For Cs2SnPbBr6 (P4/mmm), the task is to locate the share of Br replaced by I that gives a formation energy of −1.1711 eV/atom, with a tolerance of 0.0050 eV/atom. The runs are done with PBEsol in GPAW 26.7.0. It is worth keeping in mind that the runs are limited to a fixed set of settings, namely 0, 16.7, 66.7, 83.3 and 100 %.

We start at 16.7 % and obtain −1.3403 eV/atom.
This value lies below the target. One run alone does not tell us in which direction to go, so we try 0 % next and obtain −1.3905 eV/atom.
A straight line through the last two runs reaches the target at about 73 %. The nearest setting available is 66.7 %, which gives −1.2217 eV/atom.
From a straight line through the two latest points, the target should lie near 87 %. The closest setting available, 83.3 %, yields −1.1868 eV/atom.
We continue in the same direction to 100 %, since the last step did not go far enough, and obtain −1.1613 eV/atom.
No setting meets the tolerance. The target of −1.1711 eV/atom falls between the results for the neighbouring settings 83.3 % and 100 %, and there is no setting between these two to try. Of the two, 100 % comes closer, giving −1.1613 eV/atom. Interpolating linearly, we would expect the target near 94 %.